From a set of 12 crystals that contain boron, a crystal with a formation energy of −0.28 eV/atom, within 0.05 eV/atom, is to be found. For this, PET-MAD-S 1.6+D3(BJ) calculations in UPET 0.3.1 are carried out on one candidate after another.

The following table gives, for each candidate, the volume per atom taken from earlier calculations.

<table>
<tr><th>candidate</th><th>structure</th><th>volume per atom (Å³)</th></tr>
<tr><td>Al4B4SbAs3N4</td><td>P-6m2</td><td>16.4</td></tr>
<tr><td>ScB7N8</td><td>Cm</td><td>9.4</td></tr>
<tr><td>ScAl2BN4</td><td>Cm</td><td>9.0</td></tr>
<tr><td>InBPN</td><td>P3m1</td><td>13.7</td></tr>
<tr><td>GaBPN</td><td>P3m1</td><td>11.6</td></tr>
<tr><td>AlB5Sb3N3</td><td>C2</td><td>18.3</td></tr>
<tr><td>RbBS3</td><td>P2_1/c</td><td>22.7</td></tr>
<tr><td>ScAlB2N4</td><td>Pm</td><td>8.5</td></tr>
<tr><td>AlB3N4</td><td>Amm2</td><td>7.0</td></tr>
<tr><td>ZnAlBS4</td><td>I-4</td><td>18.4</td></tr>
<tr><td>GaBP2</td><td>R3m</td><td>15.5</td></tr>
<tr><td>B6Sb</td><td>R-3m</td><td>10.1</td></tr>
</table>

In earlier results for crystals that contain boron, the formation energies and volumes per atom mostly rise together: a larger volume per atom goes with a higher formation energy. The search draws on this.

The search starts with Al4B4SbAs3N4, for which the calculation gives −0.19 eV/atom.

To bring the result down, a candidate with a smaller volume per atom is needed. The next calculation is for GaBP2, with a volume per atom of 15.5 Å³, and gives −0.26 eV/atom.

With this result inside the tolerance, the search identifies this crystal as the one sought.